Among 11 crystals that contain palladium, a crystal is sought whose entropy at 298 K is 23.57 J/(K·mol of atoms) ± 0.60 J/(K·mol of atoms). Candidates are calculated one by one with r2SCAN in VASP. Earlier calculations give the following values of volume per atom for the candidates.

```
candidate     structure  volume per atom (Å³)
Ga2Pd      antifluorite                  17.3
InPd3        Cu3Au type                  16.1
K2PdCl4          P4/mmm                  29.1
TaPd             P4/mmm                  16.1
CoPdO2             R-3m                  10.3
Al3Pd5             Cmmm                  14.3
PdPtSi     half-Heusler                  15.4
Co3PdSi4             R3                  11.4
ZrPdSi             Pnma                  16.4
Al2Pd      antifluorite                  17.1
In2Pd      antifluorite                  21.9
```

Earlier results for crystals that contain palladium show that those with a larger volume per atom mostly have a higher entropy at 298 K. This guides the choice of the next candidate.

1. The first candidate is K2PdCl4, with an entropy at 298 K of 38.19 J/(K·mol of atoms).
2. The value is above the target, which calls for a smaller volume per atom. In2Pd, at 21.9 Å³, gives 42.68 J/(K·mol of atoms).
3. Deviation: the result for In2Pd lies further from the target, although its volume per atom suggested otherwise. The volume per atom is not decisive by itself. The search is continued. Since the value lies above the target, CoPdO2 is chosen for its smaller volume per atom of 10.3 Å³. It yields 15.93 J/(K·mol of atoms).
4. A straight line through the last two results puts the target at a volume per atom of about 13.6 Å³. Of the crystals left, Al3Pd5 comes nearest, with 14.3 Å³, and gives 32.07 J/(K·mol of atoms).
5. A linear estimate gives about 12.2 Å³ for the volume per atom required. Among the candidates not yet calculated, Co3PdSi4 is closest at 11.4 Å³. Its result is 23.46 J/(K·mol of atoms).

With this result the crystal matches the target of 23.57 J/(K·mol of atoms) within the tolerance, and the search stops.